Which of 10 crystals that contain boron has a formation energy of −0.23 eV/atom, within 0.04 eV/atom? We calculated the formation energy one candidate at a time with PBE+D3(BJ) in VASP 6.6.1. For each candidate the volume per atom is already known from earlier calculations:

```
candidate    structure  volume per atom (Å³)
GaB5PN5             Cm                11.960
Al4B4As3PN4      P-6m2                14.695
ScB5P6            Amm2                15.455
AlInB6P4N4          Pm                12.912
AlGa2B3N6          P-6                11.859
AlGaB2N4         P-6m2                11.367
AlB7P8            Imm2                16.326
InB7P8           P-6m2                16.627
InB5P2N4          Amm2                12.438
ScAl2B3N6         Amm2                 9.278
```

The choice is guided by earlier results for crystals that contain boron, in which a larger volume per atom mostly came with a higher formation energy.

1. For AlGa2B3N6, the first candidate, the formation energy is −0.68 eV/atom.
2. Since the result is too low, we chose Al4B4As3PN4, whose volume per atom is larger at 14.695 Å³, and obtained −0.25 eV/atom.

That is close enough to the target, −0.23 eV/atom, and the search ends with this crystal after two runs.